The question for SiGe (zinc blende) is at which thickness of a hydrogen-capped film with (110) faces its ionisation energy reaches 4.54 eV, within 0.01 eV. We answer it with PBEsol calculations in CP2K. The available settings are 5.9, 9.8, 13.8 and 17.7 Å, and any answer must come from this list.

A first run at 13.8 Å yields 4.48 eV. Too low, and with one run we do not know in which direction to change the setting. The second run, at 17.7 Å, gives 4.45 eV. The last step went the wrong way, so the next run is at 9.8 Å, on the other side. It gives 4.54 eV. That result falls inside the tolerance, and the search ends after three runs.